Tuning the minimum direct gap of ReSeS (P-1) through the biaxial strain in the (001) plane

The aim of this part of the work was to locate the biaxial strain in the (001) plane for which the minimum direct gap of ReSeS (P-1) equals 1.894 eV within a tolerance of 0.010 eV. The calculations were carried out with HSE06@PBE in GPAW. All calculations were performed on structures that had previously been relaxed with PBE+D3(BJ). Since runs are possible only at -2, -1, 0, +1 and +2 %, the answer is restricted to these values.

An initial calculation at 0 % yields 1.721 eV. The result lies below the target. Because one run alone does not indicate the direction of change, we carried out a second calculation at +1 %, which yields 1.617 eV.

The straight line defined by the last two results crosses the target at approximately −1.7 %, so the next run was made at −2 %, the nearest available setting. It yields 1.898 eV. The result is thus within the tolerance, and the search concluded after three runs in total.